The task is to tune the pressure for TaC (rock salt) until its elastic constant C12 is 135.7 GPa, give or take 0.6 GPa. Each run is a PBEsol calculation in Quantum ESPRESSO 7.5. The setting is limited to a fixed set. It can take 0, 2, 4, 6 and 8 GPa, and nothing in between.

At 0 GPa, the first run gives 133.9 GPa. As the first run was made at an end of the range and fell short, there is just one direction left to explore. Trying 4 GPa gives 140.0 GPa. Draw a straight line through the last two points. It hits the target near 1.2 GPa. The next run is at 2 GPa and gives 136.9 GPa. We stop here with no setting found. The results for 0 GPa and 2 GPa lie on either side of 135.7 GPa, and no setting lies between them. Both miss the tolerance. The closest result is 136.9 GPa, from 2 GPa. The target would be reached at about 1.2 GPa on a straight line.